Which of the crystals that contain indium has the wanted formation energy

Which of 15 crystals that contain indium comes to a formation energy of -2.287 eV/atom, give or take 0.100 eV/atom? To find out, PBEsol calculations in VASP 6.6.1 are run for one candidate at a time. The following table gives, for each candidate, the volume per atom obtained in earlier calculations.

| candidate | volume per atom (Å³) |
|---|---|
| AlGaIn2Sb4 (P3m1) | 31.753 |
| Ti4AlInC2 (P-6m2) | 14.162 |
| Zr2InCoAu (Cmmm) | 18.196 |
| AlInO3 (R-3c) | 9.957 |
| KInSn2O6 (P4/mmm) | 13.058 |
| InBSb2 (P-4m2) | 25.405 |
| La2InRuO6 (I4/m) | 12.940 |
| YSc4AlIn2N8 (C2/m) | 11.644 |
| YGaIn4N6 (P-3m1) | 12.347 |
| Sc4InN5 (I4/m) | 11.474 |
| InAg3 (Cmmm) | 18.331 |
| InAg (Fd-3m) | 20.324 |
| Al2InBSb2As2 (Amm2) | 24.369 |
| InSnPS6 (R3) | 20.250 |
| Al3In3Sb5As (Pm) | 30.666 |

Among crystals that contain indium, a larger volume per atom has generally gone together with a higher formation energy in earlier results, which helps to decide which candidate to try.

First to be calculated is InAg, which comes out at 0.093 eV/atom. That is too high, so a crystal with a smaller volume per atom is chosen next: Sc4InN5, whose volume per atom is 11.474 Å³. It gives -1.616 eV/atom. The value is too high, which points to a smaller volume per atom. The next choice, AlInO3 at 9.957 Å³, yields -2.328 eV/atom. The value is close enough to the target of -2.287 eV/atom, so the search ends with this crystal.